The question here is which of 16 crystals that contain tantalum has a formation energy of -0.551 eV/atom, within 0.080 eV/atom. The formation energy is calculated with rev-vdW-DF2 in VASP, one candidate at a time. For reference, these are the mean nearest-neighbour distances of the candidates, known from earlier calculations:

| candidate | mean nearest-neighbour distance (Å) |
|---|---|
| Ta2AsP (Imm2) | 2.5532 |
| Sr2TaBiO6 (Pmm2) | 2.1032 |
| TaMoTe2S2 (P3m1) | 2.5586 |
| ZrTa2SnS8 (P2) | 2.4724 |
| Ta2W4C3N3 (Cm) | 2.1915 |
| ScTaPb2O6 (Pmm2) | 2.0637 |
| TaMoSe2S2 (P3m1) | 2.4865 |
| TaMoO4 (P-6m2) | 2.0604 |
| TaS2 (R-3m) | 2.4745 |
| Ta2VN3 (R32) | 2.1693 |
| TaPtTe5 (Cmcm) | 2.7344 |
| TaNb2ReS8 (P2/m) | 2.4501 |
| TaMo3Se8 (Imm2) | 2.5518 |
| TaMoSe4 (C2/m) | 2.5639 |
| TaMoSe4 (Cm) | 2.5634 |
| HfTaTe4 (P2/m) | 2.8269 |

Among crystals that contain tantalum, a larger mean nearest-neighbour distance has mostly gone with a higher formation energy in earlier results. That helped decide which candidate to try.

The first candidate was Sr2TaBiO6, with a formation energy of -2.614 eV/atom. Too low, so the search moved to a larger mean nearest-neighbour distance. The next candidate, HfTaTe4 with 2.8269 Å, gave -0.545 eV/atom. That matches the target of -0.551 eV/atom within the tolerance, so this is the crystal I was looking for. It took two runs to find it.